Runs with SevenNet-0 in SevenNet are made on 14 crystals that contain phosphorus, one candidate at a time, to find one with an elastic constant C12 of 67.8 GPa to within 9.0 GPa.

The table below gives the volume per atom of every candidate, taken from earlier calculations.

```
candidate          volume per atom (Å³)
CoNiP2 (P-3m1)                   11.957
In5Sb2P3 (I-4m2)                 30.274
In4Sb2AsP (R3m)                  32.205
AlGaInP3 (P3m1)                  22.608
Al5AsP4 (I-4m2)                  21.295
AlGa2P3 (I-4m2)                  20.886
LaCrPO (P4/nmm)                  17.169
BP (zinc blende)                 11.636
GaP (zinc blende)                20.882
Al3InSb2P2 (R3m)                 26.836
Ca2LaSiP (P4mm)                  32.679
LaErAsP (R3m)                    25.678
Co4SnP (P-6m2)                   12.239
Al5AsP2N2 (R3m)                  16.628
```

As a guide: in earlier results for crystals that contain phosphorus, a larger volume per atom usually came with a lower elastic constant C12.

A first run on In4Sb2AsP returns an elastic constant C12 of 29.6 GPa. Below target, hence a candidate with a smaller volume per atom: In5Sb2P3, with 30.274 Å³, giving 28.8 GPa. In5Sb2P3 does not follow the rule of thumb: its result is further from the target. Volume per atom alone is not enough to guide the choice, and we go on. As the result is below the target, the next candidate should have a smaller volume per atom. Al3InSb2P2, at 26.836 Å³, comes out at 41.6 GPa. A straight line through the last two results puts the target at a volume per atom of about 19.799 Å³. Of those left, GaP (20.882 Å³) is nearest, and it gives 56.6 GPa. The last two results, joined by a straight line, point to a volume per atom of about 16.436 Å³. Running Al5AsP2N2 (16.628 Å³), the nearest remaining, gives 62.4 GPa. This crystal meets the target of 67.8 GPa, so no further candidates need checking.